We search for the pressure that brings the minimum direct gap of LiZnP (half-Heusler) to 3.1 eV, within 0.1 eV, using HSE06 calculations in Quantum ESPRESSO. Before the calculations, each structure was relaxed with PBEsol. Runs can be made at 0, 3, 6 and 12 GPa and at no other settings.

At 0 GPa, the first run yields 2.6 eV.

With the value of the first run too low at the extreme setting, the search can proceed in one direction only. It continues with 3 GPa, giving 2.8 eV.

Fitting a straight line to the last two runs puts the target near 7.5 GPa. At 6 GPa, the nearest available setting, the result is 3.1 eV.

This lies within the tolerance, and the search is complete.